This section determines, by PBEsol calculations in VASP, the biaxial strain in the (010) plane that brings the density of FeCoB2 (Pmn2_1) to 7.50 g/cm³ with a tolerance of 0.01 g/cm³. Calculations can be run only at the following settings: -1.5, -0.75, 0, +0.75 and +1.5 %.

The first run, at +1.5 %, gives 7.32 g/cm³. The value so far is too low. Since stretching a crystal usually lowers its density, the next setting lies on the side this indicates, and 0 % gives 7.41 g/cm³. The last two points, joined by a straight line, meet the target at around -1.50 %. Taking the nearest available setting, -1.5 %, the result is 7.50 g/cm³. This falls within tolerance, so the search is complete after three runs.